Goal: the strain along [0001] under uniaxial stress at which the volume per atom of Sn2PbC3 (P3m1) reaches 17.09 Å³, within 0.02 Å³. Calculations use PBE+D3 in CP2K. Calculations can be done for -3, -2, -1 and 0 % and for no other settings.

At −2 %, the first calculation gives 16.83 Å³. The value so far is too low. It is known that stretching a crystal usually gives it more volume. So the next setting is −1 %. It gives 16.95 Å³.

By a straight line through the last two results, the target lies near +0.2 %. 0 % is the closest setting available. It yields 17.08 Å³. This is within the tolerance. The search ends here.